At which pressure does the volume per atom of CsSb2Se6 (Fd-3m) come to 29.676 Å³, within 0.200 Å³? This was determined from CHGNet 0.3.0 calculations performed in the chgnet package. Runs are available at 0, 1.5, 3 and 4.5 GPa and at no other settings.

The search started at 1.5 GPa, where the value obtained was 32.072 Å³. The next setting, 4.5 GPa, was selected on physical grounds: the value so far was too high, and pressure lowers the volume per atom. This run gave 29.607 Å³.

With this value inside the tolerance, the search was concluded. Interpolating the results, a value of exactly 29.676 Å³ would be expected at approximately 4.42 GPa.